### A target maximum zone-centre phonon frequency without LO shift among crystals of space group C2/c

Target: a maximum zone-centre phonon frequency without LO shift of 800.0 cm⁻¹, within 20.0 cm⁻¹. Candidates: 9 crystals of space group C2/c. Each is calculated in turn with PBEsol in the unnamed plane-wave code. The mean atomic mass of each candidate is already known:

<table>
<tr><th>candidate</th><th>mean atomic mass (u)</th></tr>
<tr><td>SbO2</td><td>51.25</td></tr>
<tr><td>Pb3TeSe2</td><td>151.19</td></tr>
<tr><td>MgH2SeO5</td><td>20.59</td></tr>
<tr><td>Sr3Si2Sb4</td><td>89.56</td></tr>
<tr><td>BaTiS4</td><td>52.24</td></tr>
<tr><td>Sr3Si2P4</td><td>49.21</td></tr>
<tr><td>Sr2ScNbO6</td><td>40.91</td></tr>
<tr><td>VAg3O4</td><td>54.82</td></tr>
<tr><td>Sr2ScBiO6</td><td>52.52</td></tr>
</table>

In earlier results for crystals of space group C2/c, mean atomic mass and maximum zone-centre phonon frequency without LO shift mostly move in opposite directions. A candidate with a higher mean atomic mass is therefore expected to have a lower maximum zone-centre phonon frequency without LO shift.

For Sr3Si2P4, the first candidate, the maximum zone-centre phonon frequency without LO shift comes out as 492.1 cm⁻¹. Since the value is too low, Sr2ScNbO6 is tried next for its lower mean atomic mass of 40.91 u. It gives 808.0 cm⁻¹. A match. Search finished after two runs.